Screening crystals of four elements for a desired minimum direct gap

Which of 13 crystals of four elements has a minimum direct gap of 1.747 eV, within a tolerance of 0.090 eV? To answer this, the minimum direct gap of individual candidates is calculated in turn with PBE+D3 in PySCF. The crystal structures used in these calculations had previously been relaxed with PBE.

Values of the mean atomic mass, available beforehand for every candidate, are collected in the table below.

| candidate | mean atomic mass (u) |
|---|---|
| Cs2InAuCl6 (Pmn2_1) | 79.03 |
| K2Si2Pb2O7 (P-3) | 50.83 |
| AlGa2InO6 (R3) | 37.72 |
| Cs2SnPbBr6 (P4/mmm) | 107.12 |
| Cd4Te2SeS (Pm) | 101.98 |
| LaCuTeO (P4/nmm) | 86.51 |
| Zn4Te2SeS (Pm) | 78.47 |
| Cs2InAuI6 (Pmn2_1) | 133.90 |
| Bi2Sb2Te3Se3 (Cm) | 128.12 |
| Cs2InAuBr6 (Pmn2_1) | 105.70 |
| LaCuSO (P4/nmm) | 62.63 |
| LaCuSeO (P4/nmm) | 74.36 |
| AlInAsP (Pmm2) | 61.92 |

Earlier results for crystals of four elements show that those with a higher mean atomic mass mostly have a smaller minimum direct gap. This tendency guides the choice of candidates here. The calculation for Bi2Sb2Te3Se3, taken first, gives 0.688 eV. This value is too low, so a crystal with a lower mean atomic mass is considered next: LaCuTeO, whose mean atomic mass is 86.51 u. It gives 1.474 eV. A linear estimate from the last two results puts the target near a mean atomic mass of 72.06 u. The closest remaining candidate is LaCuSeO (74.36 u), which yields 1.493 eV. To raise the result, a candidate with a lower mean atomic mass is selected, namely LaCuSO (62.63 u). It yields 1.770 eV. This crystal is therefore the one that was sought, and the search ends after four runs.